### Finding a crystal with a given lattice parameter b among crystals of space group Aem2 that contain selenium

Take 13 crystals of space group Aem2 that contain selenium. We look for a lattice parameter b of 8.120 Å, with a tolerance of 0.040 Å. We calculate one crystal after another with r2SCAN in VASP.

The mean atomic mass is available for all candidates. Here are the values:

| candidate | mean atomic mass (u) |
|---|---|
| CdCu2SnTeSe3 | 90 |
| GaCuSiSe4 | 68 |
| ZnCu2GeSe4 | 73 |
| BeCu2SnSe4 | 71 |
| MgSnSeC | 58 |
| CuAgHgSnSe4 | 101 |
| Ag2HgGeTe3Se | 119 |
| CdAg2SnSe4 | 95 |
| CdCu2SnSe4 | 84 |
| CdAg2SnSe2S2 | 84 |
| CdAg2SnTe2Se2 | 108 |
| MgAg2GeSe4 | 79 |
| Ga2CuAgSe4 | 78 |

Earlier results give us a hint for crystals of space group Aem2 that contain selenium. Those with a higher mean atomic mass mostly have a larger lattice parameter b as well. We let this guide the choice.

The first candidate is CdAg2SnSe4. Its lattice parameter b comes out at 8.692 Å. Too high. We move to BeCu2SnSe4, whose mean atomic mass is lower at 71 u. That gives 7.946 Å. The last two results define a straight line. That line reaches the target near a mean atomic mass of 77 u. So we take Ga2CuAgSe4, at 78 u, and get 8.038 Å. The result is too low, so the next mean atomic mass should be higher. MgAg2GeSe4 has 79 u. It gives 8.429 Å. Look at the window first. By our rule and the results, the mean atomic mass we want sits between 78 u and 79 u. Now look at what is left to try. Nothing untried lands between those two values. The nearest result came from Ga2CuAgSe4, with 8.038 Å.